**Finding the biaxial strain in the (10-10) plane that gives CrRe2 (P-3m1) a chosen density**

I want to find the biaxial strain in the (10-10) plane at which CrRe2 (P-3m1) has a density of 16.449 g/cm³, within 0.040 g/cm³. For this I use PBE in VASP 6.6.1. For this question I work with the settings -2.4, -1.2, 0, +1.2 and +2.4 % only, because those are the ones at which a run can be done.

At 0 % I obtain 16.668 g/cm³. The current result is too high. I use the fact that stretching a crystal usually lowers its density, so +1.2 % is the natural next step. It gives 16.456 g/cm³. That is within the tolerance, so I stop here.